At what biaxial strain in its plane does the minimum direct gap of GaIn5Se6 (single layer) reach 1.32 eV, to within 0.03 eV? This is answered with a series of BLYP calculations in SIESTA. Before these calculations, all structures had been relaxed with PBEsol. Runs are possible at 0, +1, +2 and +3 % and at no other setting.

We start at 0 %, which gives 1.86 eV. The first run used a setting at the end of the available range, and its result was too high. Only settings on one side therefore remain, and the next to try is +1 %, which gives 1.67 eV. Drawing a straight line through the two most recent points suggests about +2.8 %. The closest setting that can be used is +3 %, yielding 1.32 eV. That is within the tolerance of the target value, and no further runs are needed.